We have 12 crystals of three elements and want the one with a band gap of 1.477 eV, allowing 0.100 eV. The band gap is calculated with PBE in Quantum ESPRESSO 7.5 for one candidate at a time. The structures used here come from an earlier relaxation with PBEsol. We already know the mean atomic mass of all candidates. They are listed below.

| candidate | structure | mean atomic mass (u) |
|---|---|---|
| ZrSiC2 | P6_3mc | 36 |
| Ba2ZrS4 | I4/mmm | 71 |
| Al8Co3Pt5 | Pmmm | 86 |
| AlIn3As4 | Pm | 84 |
| LaScO3 | P3m1 | 46 |
| YTaO4 | P-4m2 | 56 |
| Hg2TeSe | R3m | 152 |
| NiAg5Sn2 | Pm | 104 |
| Ti3GeO8 | C2/m | 29 |
| Zr5C2N3 | I4/mmm | 52 |
| Fe7PdPt8 | Cmmm | 129 |
| Sc2GaN3 | P-3m1 | 34 |

Earlier results for crystals of three elements show that those with a higher mean atomic mass mostly have a smaller band gap. We use this to guide the choice. Our first run is for Fe7PdPt8, which gives 0.000 eV. Too low. Next is AlIn3As4, whose mean atomic mass is lower, at 84 u. Its result is 0.157 eV. We need a higher result, which points to a lower mean atomic mass. ZrSiC2, with 36 u, gives 0.861 eV. That is too low, so the next candidate should have a lower mean atomic mass: Ti3GeO8, with 29 u. It gives 1.484 eV. We are within the tolerance now, so the search stops here with this crystal after four runs.